Calculations with AM05 in VASP are performed on one candidate at a time to find which of 11 crystals that contain sulfur has a minimum direct gap of 1.88 eV, within 0.06 eV. The calculations were carried out on structures that had already been relaxed with r2SCAN.

For all candidates the mean atomic mass is available beforehand, as given below.

```
candidate    structure  mean atomic mass (u)
GaS               Pnnm                  50.9
Ba3In2S3O3        Imm2                  71.4
CuCSN           P6_3mc                  30.4
Sr2Au2SeSF2       P4mm                  89.8
Ga2S3               Cc                  47.1
TaTlS3            Pnma                  96.3
ScAlCdTe2S2         C2                  72.0
InTlS2          I4/mcm                  95.8
Ag3PS3             R3c                  64.4
AlGaCdTe2S2         C2                  75.5
BaFe2S4           I4/m                  53.9
```

Earlier results for crystals that contain sulfur show that those with a higher mean atomic mass mostly have a smaller minimum direct gap. This trend was used to guide the choice of candidates. The search is begun with Sr2Au2SeSF2, giving 0.33 eV. To raise the result, a crystal with a lower mean atomic mass is selected: Ga2S3 (47.1 u). Its calculation yields 1.84 eV. This crystal is therefore the one that was sought, and the search was concluded after two runs.